Among 13 crystals of four elements, we look for an effective hole mass of 2.40 mₑ, allowing 0.10 mₑ. Candidates are calculated one after another with SCAN in GPAW 26.7.0. We used structures previously relaxed at the PBEsol level. We start from the band gap of the candidates, as found in earlier calculations.

| candidate | band gap (eV) |
|---|---|
| RbKPtCl6 (F-43m) | 2.25 |
| AlGa2InS6 (R3) | 1.37 |
| Ga2In4As3P3 (Cm) | 0.56 |
| RbKSn2O3 (R-3m) | 1.23 |
| ZrTiGe2O6 (P4mm) | 1.83 |
| NaLiTa2O6 (R3) | 3.79 |
| MgTi2GeO6 (R3) | 1.81 |
| Al2BAs2P (P3m1) | 0.90 |
| Al2InAs2P (P3m1) | 1.21 |
| Si2GeSnO8 (P-1) | 3.16 |
| Zn4TeSeS2 (P3m1) | 0.69 |
| HfTiPb2O6 (P4mm) | 2.07 |
| BeCdSeS (P3m1) | 1.50 |

Earlier results for crystals of four elements show that those with a larger band gap mostly have a larger effective hole mass, which guides our choice among them.

The first result, for Si2GeSnO8, is 1.39 mₑ.

The result is below the target. Next is NaLiTa2O6, with a larger band gap of 3.79 eV, giving 2.35 mₑ.

This crystal is the one we were looking for, and the search ends here after two runs.